Screening crystals that contain nitrogen for a target volume per atom

We look for a crystal among 11 crystals that contain nitrogen whose volume per atom is 15.77 Å³, to within 0.40 Å³. Each candidate is calculated in turn with PBE+D3(BJ), using VASP 6.6.1.

Each candidate's mean atomic mass, which is known beforehand, is given below.

```
candidate,mean atomic mass (u)
MgGeN2 (P3m1),31.24
ScNbI2N2 (P-6m2),69.95
Al2B4AsN5 (P-3m1),20.18
Si3Ge3N8 (R-3m),29.59
ScAlB10N12 (Imm2),14.51
Ti2IBrN2 (Pmm2),55.09
InN (P-6m2),64.41
ZrHfBr2N2 (Pmm2),76.26
B8P3N5 (P3m1),15.59
AlB5P2N4 (Cm),16.58
AlAgNF (P3m1),41.96
```

Among crystals that contain nitrogen, a higher mean atomic mass has mostly gone together with a larger volume per atom in earlier results. The search uses this as a guide.

We start with ScAlB10N12, which gives 9.48 Å³.

Since the value is too low, the next candidate is Ti2IBrN2, with a higher mean atomic mass of 55.09 u. Its result is 19.24 Å³.

Following a straight line through the last two results, the target should lie near a mean atomic mass of 40.66 u. The closest remaining candidate, AlAgNF at 41.96 u, gives 15.68 Å³.

Since this is within the tolerance of the target, no further crystals need to be examined.